The share of Bi replaced by P at which Ca4BiSbO (I4mm) attains a chosen mean nearest-neighbour distance

We ask at which share of Bi replaced by P the mean nearest-neighbour distance of Ca4BiSbO (I4mm) reaches 2.6649 Å, within 0.0060 Å, and answer this with SevenNet-0+D3(BJ) calculations in SevenNet 0.13.0. Runs are available at 0, 33.3, 66.7 and 100 % and at no other settings.

Our first calculation was done at 66.7 %. It yields 2.5847 Å. The value lies below the target. With only one point we cannot tell the direction, so we tried 33.3 % next and obtained 2.6247 Å. The last step went the right way but not far enough, so we continued to 0 %. This gives 2.6621 Å. This meets the target of 2.6649 Å within the tolerance, which concludes the search.